## Adjusting biaxial strain in the (0001) plane to reach a target volume per atom in CaCO3 (R-3c)

Target for this series: a volume per atom of 12.134 Å³ for CaCO3 (R-3c), within 0.009 Å³, by adjusting the biaxial strain in the (0001) plane. Calculations are done with PBEsol in VASP 6.6.1. No settings other than -0.8, 0, +0.8 and +1.6 % could be computed in this series.

The series began at +1.6 %, with a result of 12.315 Å³. Since the value so far is too high and stretching a crystal usually gives it more volume, the search continued with +0.8 %. This run gave 12.257 Å³. A linear estimate from the last two results places the target near -0.90 %. The run at -0.8 %, the closest setting available, gave 12.138 Å³. This result falls within the accepted tolerance around the target of 12.134 Å³. No further setting was tested.

The runs described above are listed below in the order in which they were carried out.

```
strain (%),volume per atom (Å³)
1.6,12.315
0.8,12.257
-0.8,12.138
```